**Finding the biaxial strain in the (001) plane that gives Nb6C5 (C2/m) a wanted strain normal to the plane**

Calculations with PBEsol in GPAW 26.7.0 are used to determine the biaxial strain in the (001) plane at which the strain normal to the plane of Nb6C5 (C2/m) comes to 0.8 %, within a tolerance of 0.2 %. A run is possible at each of -2.4, -1.2, +1.2 and +2.4 %, and these are the only settings we can use.

At -2.4 %, the initial run gives a value of 1.7 %. The result up to this point is too high. It is known that a crystal that is stretched in a plane usually gets thinner across it, so the setting has to be shifted accordingly, and with -1.2 % the calculation gives 0.8 %. This meets the target of 0.8 % within the tolerance, and so the search is finished.